I tried to determine the strain along [100] under uniaxial stress at which VPt (Pmma) reaches a density of 14.46 g/cm³, allowing a deviation of 0.01 g/cm³. All runs were done with MEAM in LAMMPS 22 Jul 2025. My calculations are limited to the settings 0, +1.2, +2.4 and +3.6 %.

At 0 %, where I began, the value came out as 14.55 g/cm³. The value so far was too high. Since stretching a crystal usually lowers its density, I moved to +1.2 %, which gave 14.46 g/cm³. That is close enough to the target of 14.46 g/cm³, and the search ended after two runs.